## Screening crystals of space group I4/mmm that contain oxygen for a given maximum instantaneous d-shell moment

To find which of 11 crystals of space group I4/mmm that contain oxygen has a maximum instantaneous d-shell moment within 0.10 μB of 1.51 μB, I calculated the candidates in turn with PBEsol+DMFT, using w2dynamics 1.1.5 on the bands of Quantum ESPRESSO 7.5. The crystal structures I started from were relaxed with PBEsol. DMFT describes the paramagnet at 600 K.

I already had the maximum lasting d-shell moment of every candidate from previous calculations, listed below.

| candidate | max. lasting moment of a d shell (μB) |
|---|---|
| FeO | 3.8 |
| Gd2CuO4 | 0.2 |
| Ba2NiCu2Se2O2 | 1.3 |
| Sr2Fe2Se2OF2 | 3.8 |
| La2CuO4 | 0.2 |
| Nd2CuO4 | 0.2 |
| Ba2CoCu2Se2O2 | 2.6 |
| Y2CuO4 | 0.2 |
| Lu2CuO4 | 0.2 |
| Ba2CoAg2Se2O2 | 2.7 |
| Ba2MnCu2Se2O2 | 4.7 |

For crystals of space group I4/mmm that contain oxygen, previous results suggest that a larger maximum lasting d-shell moment tends to mean a larger maximum instantaneous d-shell moment, and I picked candidates accordingly.

I began with La2CuO4 and found a maximum instantaneous d-shell moment of 0.74 μB. As the last result was too low, the search moved to a larger maximum lasting d-shell moment and took Ba2NiCu2Se2O2 (1.3 μB), giving 1.52 μB. So this is the crystal I was looking for, and I stopped after two runs.